The question is which of 17 crystals that contain barium has a maximum zone-centre phonon frequency without LO shift of 188 cm⁻¹, within 20 cm⁻¹. The maximum zone-centre phonon frequency without LO shift is calculated with MACE-MPA-0 in MACE, one candidate at a time.

The table below lists the volume per atom for each candidate, taken from earlier calculations.

| candidate | structure | volume per atom (Å³) |
|---|---|---|
| PaBa2NdO6 | Fm-3m | 18.45 |
| BaEuHfTiO6 | F-43m | 13.58 |
| BaPdS3 | P6_3/mmc | 23.02 |
| BaZnCd2O4 | P4/mmm | 15.61 |
| BaSrInBiSe6 | F-43m | 32.24 |
| Ba4CaSn5O15 | P4/mmm | 14.40 |
| Ba2TaGaO6 | Fm-3m | 13.56 |
| Ba2Hf2SO5 | Pmmm | 16.75 |
| Ba3HfTi2O9 | Cmm2 | 13.93 |
| BaMgSO | Cmcm | 20.98 |
| Ba2TaNbO6 | P4/mmm | 14.23 |
| BaMgAsCl | P4/nmm | 28.89 |
| PaBa2SmO6 | Fm-3m | 18.07 |
| BaZr2SnO6 | Amm2 | 15.32 |
| BaCaSn2O6 | P4mm | 14.21 |
| Ba2TiSiO6 | Fm-3m | 12.06 |
| BaSr2Ti3O9 | P-3m1 | 12.55 |

Within crystals that contain barium, previous results suggest that a larger volume per atom usually comes with a lower maximum zone-centre phonon frequency without LO shift, so the volume per atom serves as a guide.

The search opens with Ba2TiSiO6, for which the result is 656 cm⁻¹. The value is too high, which points to a larger volume per atom. The next choice, BaPdS3 at 23.02 Å³, yields 309 cm⁻¹. A linear estimate through the previous two points places the target at a volume per atom near 26.84 Å³. Of the untried candidates, BaMgAsCl with 28.89 Å³ lies closest and comes out at 303 cm⁻¹. That is too high, so a crystal with a larger volume per atom is chosen next: BaSrInBiSe6, whose volume per atom is 32.24 Å³. It gives 196 cm⁻¹. This meets the target of 188 cm⁻¹ within the tolerance, so this crystal is the match, after four runs.